The question here is which of 10 crystals of space group P-6m2 that contain fluorine has a density of states near the Fermi level of 0.760 states/eV per atom, within 0.020 states/eV per atom, with the density of states near the Fermi level calculated for one candidate at a time at the PBE+D3(BJ) level in VASP 6.6.1. The table below lists the volume per atom of each candidate, taken from earlier calculations.

```
candidate	volume per atom (Å³)
TaSbAs2F2	17.6
MoSbF	18.2
NbBi2SbF2	20.5
CdHgBiF	29.1
TaBi2SbF2	20.3
CdHgAsF	23.3
MoAsF	15.5
CdHgSbF	26.8
ReAsF	14.7
CdHgPF	21.4
```

Since earlier results for crystals of space group P-6m2 that contain fluorine show that those with a larger volume per atom mostly have a lower density of states near the Fermi level, the volume per atom of each candidate offered a guide to where its density of states near the Fermi level would lie. The search starts with CdHgSbF, for which the calculation gives 0.191 states/eV per atom. As the result falls short of the target, the search turns to a crystal with a smaller volume per atom, namely MoAsF (15.5 Å³), and obtains 0.751 states/eV per atom. This value matches the target of 0.760 states/eV per atom within the tolerance, so this crystal is the one sought.